Target: a density of 6.77 g/cm³ for InAgO2 (R-3m), within 0.04 g/cm³. Setting: share of In replaced by Bi. Method: MACE-MPA-0 in MACE. Calculations are available only at 0, 33.3, 66.7 and 100 %.

The first run, at 66.7 %, gives 7.48 g/cm³.

The result is too high. To find the direction, we run at 0 % and obtain 6.79 g/cm³.

The result lies within the tolerance. The search ends after two runs.